### Tuning the mean nearest-neighbour distance of HfW2 (cubic Laves) by strain along [111] under uniaxial stress

I want to find the strain along [111] under uniaxial stress at which HfW2 (cubic Laves) has a mean nearest-neighbour distance of 2.8365 Å, within 0.0006 Å. For this, I run PET-OMat-S calculations in UPET 0.3.1. The set of settings I can compute is fixed to 0, +1, +2 and +3 %, and no other setting can be checked.

Run 1 is at 0 %. It gives 2.8477 Å. I began at the extreme setting of the range. That result was above the target, which leaves only the settings on one side. With +1 % I get 2.8436 Å. From a straight line through the last two results, I expect the target near +2.7 %. At +3 %, the nearest setting I can use, the result is 2.8367 Å. This is within the tolerance, so I stop here.